The question here is which pressure brings the density of Ge2PbC (P3m1) to 8.036 g/cm³ within 0.040 g/cm³. It is answered with rev-vdW-DF2 calculations in VASP 6.6.1. At settings other than 0, 2, 4 and 6 GPa, no runs could be done.

A first run at 4 GPa results in 8.122 g/cm³. Up to this point the value was too high. It is known that pressure raises the density, so the search moved to 0 GPa and obtained 7.726 g/cm³. The target lies between the results at 0 GPa and 4 GPa, so the next run is at 2 GPa, between them. It gives 7.935 g/cm³. Settings 2 GPa and 4 GPa are neighbours, and their results bracket 8.036 g/cm³. Since neither result falls within the tolerance, no setting was found. The closest result, 8.122 g/cm³, belongs to 4 GPa. A linear estimate places the target at about 3.1 GPa.

For reference, the runs above are listed in the table below in the order they were performed.

\begin{tabular}{lr}
\hline
pressure (GPa) & density (g/cm³) \\
\hline
4 & 8.122 \\
0 & 7.726 \\
2 & 7.935 \\
\hline
\end{tabular}